The search covers 10 crystals that contain potassium and seeks an elastic constant C33 of 83 GPa, within 10 GPa, using MACE-MPA-0+D3(BJ) in MACE 0.3.16 for one candidate after another.

The following table gives the formation energy of each candidate from earlier calculations.

| candidate | formation energy (eV/atom) |
|---|---|
| K2ZnH2Br2 (P4/mmm) | -0.898 |
| K2SrH2Br2 (P4/mmm) | -1.276 |
| KScTi2O6 (P4/mmm) | -3.009 |
| KLaSn2O6 (P4/mmm) | -2.392 |
| KYS2 (R-3m) | -2.044 |
| K3TaSb2O9 (P-3m1) | -2.171 |
| K4IrO4 (I4/m) | -1.415 |
| KLiTaNbO6 (R3) | -2.723 |
| K4NiPtH4 (P4/mmm) | -0.191 |
| KGdTeSe (R3m) | -1.619 |

The search relies on a trend from earlier results for crystals that contain potassium: where the formation energy is higher, the elastic constant C33 is mostly lower. Starting with KScTi2O6, the search obtains 421 GPa. Too high. A candidate with a higher formation energy follows, namely K2ZnH2Br2 at -0.898 eV/atom, and yields 33 GPa. A straight line through the last two results puts the target at a formation energy of about -1.170 eV/atom. Among the remaining candidates, K2SrH2Br2 comes nearest (-1.276 eV/atom) and gives 6 GPa. Contrary to the rule of thumb, the value for K2SrH2Br2 lies further from the target, so other factors besides the formation energy play a part. Since the value lies below the target, the search picks KYS2, whose formation energy of -2.044 eV/atom is lower. It gives 75 GPa. This crystal meets the target of 83 GPa, so no further candidate follows.